# Screening crystals of space group P6_3/mmc for a target bulk modulus

One candidate at a time, the bulk modulus of 8 crystals of space group P6_3/mmc is calculated with PBEsol in SIESTA 5.4.2 until one comes to 162.44 GPa within 5.00 GPa.

Earlier calculations give the following formation energy for each candidate.

| candidate | formation energy (eV/atom) |
|---|---|
| NaTaO2 | −2.4028 |
| Hf2SN2 | −2.0961 |
| Li3As | −0.7258 |
| BaLiPdH3 | −0.5855 |
| Li3Sb | −0.6365 |
| ScInO3 | −2.6504 |
| Li3Bi | −0.5387 |
| WAs2 | 0.0904 |

Earlier results for crystals of space group P6_3/mmc show that those with a higher formation energy mostly have a lower bulk modulus, which guides the choice.

1. A first calculation, for WAs2, gives 115.07 GPa.
2. Below target. Next is Li3Sb, whose formation energy is lower, at −0.6365 eV/atom. It returns 27.62 GPa.
3. Contrary to the rule of thumb, the result for Li3Sb moves away from the target, so the formation energy is only a rough guide. The search continues. As the value is below the target, ScInO3 is chosen next for its lower formation energy of −2.6504 eV/atom. It yields 163.04 GPa.

The search ends with this crystal, which meets the target after three runs.